**Searching crystals of space group P-31m for a target shear modulus**

Among 14 crystals of space group P-31m, we seek one with a shear modulus of 40.71 GPa within 5.00 GPa. The calculations use PBEsol as implemented in the unnamed code, one candidate at a time. Known values of the volume per atom, from earlier calculations, are listed for each candidate in the table.

| candidate | volume per atom (Å³) |
|---|---|
| MgPb2Br6 | 31.598 |
| Mn2FeP6C6 | 16.557 |
| Ta2N | 13.097 |
| Ti6NO2 | 11.847 |
| Co7Ni2 | 10.397 |
| Ni2Cu7 | 11.045 |
| Mn2ZnO6 | 9.492 |
| Mo2N | 11.969 |
| ThZr2O6 | 14.064 |
| CaRh2O6 | 12.356 |
| Sc6O | 20.136 |
| W2N | 12.104 |
| Mn2FeAs6C6 | 19.471 |
| SrSb2O6 | 14.516 |

In earlier results for crystals of space group P-31m, a larger volume per atom usually accompanies a lower shear modulus. Candidates are chosen with this in mind. The first candidate is Mn2ZnO6. Its shear modulus comes out as 72.12 GPa. This exceeds the target. The next candidate has a larger volume per atom. We choose Ta2N, with 13.097 Å³, which yields 157.06 GPa. Against the rule of thumb, Ta2N increases the distance to the target. The volume per atom is thus not all that counts. Since the value is above the target, we try MgPb2Br6, with a larger volume per atom of 31.598 Å³. This gives 11.24 GPa. The result undershoots. A smaller volume per atom should help, so we take Sc6O (20.136 Å³). It returns 42.21 GPa. The search is complete after four runs, as this crystal meets the target within the tolerance.